Biaxial strain in the (010) plane and the volume per atom of LuTaO4 (C2/c): locating a target value

Find the biaxial strain in the (010) plane for which the volume per atom of LuTaO4 (C2/c) equals 11.921 Å³, within 0.009 Å³. The calculations use CHGNet 0.3.0 and run in the chgnet package. A calculation is possible at -1.5, -1, -0.5 and 0 %, but at no other setting.

Start with 0 %. The calculation returns 11.988 Å³. We have a value that is too high. It is known that stretching a crystal usually gives it more volume. This points to -1 % as the next setting. That run gives 11.864 Å³. A linear estimate from the last two runs gives about -0.54 %. The nearest available setting is -0.5 %. There we get 11.926 Å³. The result lies within the tolerance. We are done after three runs.